### Which of the crystals of space group P3m1 has the wanted effective hole mass?

Our aim was to find a candidate among 13 crystals of space group P3m1 with an effective hole mass within 0.030 mₑ of 0.583 mₑ. The calculations were done one crystal at a time in GPAW 26.7.0 with r2SCAN.

The table below lists the minimum direct gap of each candidate, taken from earlier calculations.

| candidate | minimum direct gap (eV) |
|---|---|
| Ga5InAs3P3 | 1.16 |
| MgCd2Se2S | 1.36 |
| ZnCd2HgTe4 | 0.74 |
| Zn3Cd3TeS5 | 0.67 |
| Al2BAs3 | 0.50 |
| AlGa2P3 | 2.37 |
| Zn2Pb2SeS3 | 1.38 |
| Zn2BeS3 | 3.40 |
| AlGa5Sb6 | 0.54 |
| NaAgBr2 | 2.32 |
| YScO3 | 4.52 |
| Cd5HgS6 | 1.08 |
| BeCdSeS | 1.56 |

Earlier results for crystals of space group P3m1 show that those with a larger minimum direct gap mostly have a larger effective hole mass. We used this to guide which candidate to try.

The first candidate is NaAgBr2, and its effective hole mass comes out as 1.155 mₑ. Since this is too high, the next candidate should have a smaller minimum direct gap. We chose Al2BAs3 (0.50 eV) and got 0.245 mₑ. Following a straight line through the last two points, the target should be at a minimum direct gap of roughly 1.18 eV. Ga5InAs3P3 (1.16 eV) is the closest remaining candidate, and it gives 0.180 mₑ. Against our rule of thumb, Ga5InAs3P3 ends up further from the target. This shows that the minimum direct gap is not the only thing that counts, so we continued the search. To raise the result, we choose a larger minimum direct gap. The candidate Zn2Pb2SeS3 (1.38 eV) gives 0.725 mₑ. This is higher than we want, so we went to MgCd2Se2S, whose minimum direct gap of 1.36 eV is smaller. We get 0.579 mₑ. Since this is within the tolerance of the target, we can stop here.